This section searches 10 crystals of space group Immm that contain oxygen for a band gap of 5.0 eV, with a tolerance of 0.1 eV. Each candidate is calculated in turn with HSE06@PBE using GPAW 26.7.0. All calculations start from structures relaxed beforehand with PBE.

The candidates and their known mean atomic mass are listed in the table below.

| candidate | mean atomic mass (u) |
|---|---|
| Na2PtO2 | 54.61 |
| Hf2GeO6 | 58.40 |
| Sr2PdO3 | 54.94 |
| Zr3GeO8 | 39.52 |
| CsO | 74.45 |
| Si3SnO8 | 27.58 |
| Hf2SiGeO8 | 48.81 |
| HfSi3O8 | 32.56 |
| HfSiGe2O8 | 39.99 |
| Mg4ZnO5 | 24.26 |

Within crystals of space group Immm that contain oxygen, earlier results link a higher mean atomic mass to a smaller value of band gap in most cases. The candidates are chosen accordingly.

The first candidate is Zr3GeO8, with a band gap of 3.8 eV. To raise the value, the next candidate is Mg4ZnO5, with a lower mean atomic mass of 24.26 u. Its result is 5.0 eV. The crystal therefore meets the requirement, and no further candidate is examined.